Tuning the strain normal to the plane of AlGa2In2Sb5 (Imm2) by biaxial strain in the (001) plane

Using GPAW with PBE, we change the biaxial strain in the (001) plane for AlGa2In2Sb5 (Imm2) until its strain normal to the plane lies within 0.300 % of 2.923 %. Calculations are limited to the settings -3, -1.5, +1.5 and +3 %.

A first calculation at +1.5 % yields -1.492 %. So far the result is too low, and a crystal that is stretched in a plane usually gets thinner across it. The search therefore moves to -1.5 % and obtains 1.416 %. The linear estimate from the last two runs is about -3.1 %, so the next run is at -3 %, the closest available setting: 2.814 %. That meets the target 2.923 % within the tolerance. Search complete after three runs.